## Finding the biaxial strain in the (100) plane that gives ScTaO4 (P2/c) a target volume per atom

Here we search for the biaxial strain in the (100) plane that brings the volume per atom of ScTaO4 (P2/c) to 11.71 Å³ within 0.01 Å³, using PBEsol in Quantum ESPRESSO. Our choice is restricted to -0.8, 0, +0.8 and +1.6 %, because these are the only settings at which a run can be done.

Our first calculation is at 0 %. It gives 11.55 Å³. The current value is too low, and since stretching a crystal usually gives it more volume, we choose +0.8 % for the next run. It yields 11.63 Å³. From the last two runs, a straight line suggests +1.60 %. We take the nearest available setting, +1.6 %, and obtain 11.71 Å³. With this, we are within the tolerance of the target, and no further runs are needed.